A density of 8.8 g/cm³, within 0.3 g/cm³, is wanted from one of 8 crystals of two elements. Calculations with PBE+D3(BJ) in GPAW test the candidates one after another.

The mean atomic mass of every candidate is known in advance. It is listed below.

<table>
<tr><th>candidate</th><th>structure</th><th>mean atomic mass (u)</th></tr>
<tr><td>HgSe</td><td>zinc blende</td><td>139.8</td></tr>
<tr><td>ZnAg</td><td>P4/mmm</td><td>86.6</td></tr>
<tr><td>InBi</td><td>NiAs type</td><td>161.9</td></tr>
<tr><td>Sb2Se3</td><td>R-3m</td><td>96.1</td></tr>
<tr><td>GeS2</td><td>Ibam</td><td>45.6</td></tr>
<tr><td>NaGe3</td><td>Cu3Au type</td><td>60.2</td></tr>
<tr><td>TaTe2</td><td>Pa-3</td><td>145.4</td></tr>
<tr><td>NaF</td><td>rock salt</td><td>21.0</td></tr>
</table>

Among crystals of two elements, those with a higher mean atomic mass mostly have a higher density, according to earlier results. The search follows this.

NaF is tried first. Its density is 2.8 g/cm³.

The value is too low. Next comes HgSe, whose mean atomic mass is higher, at 139.8 u. It gives 7.9 g/cm³.

With a straight line through the last two results, we expect the target near a mean atomic mass of 160.8 u. We take InBi (161.9 u) and get 8.9 g/cm³.

This crystal fits. No further candidate is needed.